This section follows a search through 10 crystals of space group P3m1 for a minimum optical phonon frequency of 49.0 cm⁻¹, with a tolerance of 4.0 cm⁻¹, where each candidate was calculated in turn with PET-OMat-S in UPET.

Previous calculations supply the bulk modulus for all candidates, listed in the table that follows.

```
candidate    bulk modulus (GPa)
NbAl2Co8Ag                  159
Cd5HgSe4S2                   46
Ge3Pb                        44
TaVN                        235
TaWSi2C4                    208
CoNi2Mo2Si4                 171
In3NiCu                      75
CoAuSn2                      90
Zr2VCN2                     241
AlGa5As2P4                   63
```

Since earlier results for crystals of space group P3m1 mostly pair a higher bulk modulus with a higher minimum optical phonon frequency, candidates were chosen with this in mind.

1. Starting with TaVN, the calculation yields 131.2 cm⁻¹.
2. The value is too high, which points to a crystal with a lower bulk modulus, and AlGa5As2P4, whose bulk modulus is 63 GPa, yields 39.6 cm⁻¹.
3. The two most recent results, joined by a straight line, point to a bulk modulus near 81 GPa, and In3NiCu, with 75 GPa the closest of those left, gives 83.1 cm⁻¹.

No untried candidate lies in the range where the search now points. The results so far, read together with the guiding rule, indicate a bulk modulus between 63 GPa and 75 GPa for the wanted crystal, and every candidate not yet computed lies outside it. The search therefore concludes here, with AlGa5As2P4 at 39.6 cm⁻¹ as the closest result.